**Biaxial strain in the (010) plane as a control parameter for the volume per atom of TaNbP2 (Pmm2)**

This section determines the biaxial strain in the (010) plane at which the volume per atom of TaNbP2 (Pmm2) equals 15.564 Å³ to within 0.010 Å³, using r2SCAN calculations in VASP 6.6.1. Runs can be performed at -1.5, -1, -0.5 and 0 % and at no other settings.

Starting at -0.5 %, the calculation returns 15.743 Å³.

The current value is too high. It is known that stretching a crystal usually gives it more volume. The search therefore moves to -1 %, which yields 15.650 Å³.

The straight line through the two most recent results meets the target at roughly -1.46 %. At -1.5 %, the nearest setting that can be used, the calculation gives 15.558 Å³.

The target, 15.564 Å³, is thus reached within the tolerance after three runs.